To find the biaxial strain in the (001) plane that brings the strain normal to the plane of In6SbAs4P (Pm) to 1.47 % (within 0.10 %), I ran a series of PET-OMAD-S+D3(BJ) calculations in UPET. Keep in mind that I can only compute at -2, -1, +1 and +2 %.

My first run was at +1 %, which gives -0.68 %. The result so far is too low, and a crystal that is stretched in a plane usually gets thinner across it. That points to -1 %, and the run there gave 0.69 %. A straight line through the last two runs reaches the target at about -2.1 %. The nearest setting I can use is -2 %, which gives 1.41 %. That falls inside the tolerance, and the search took three runs in total.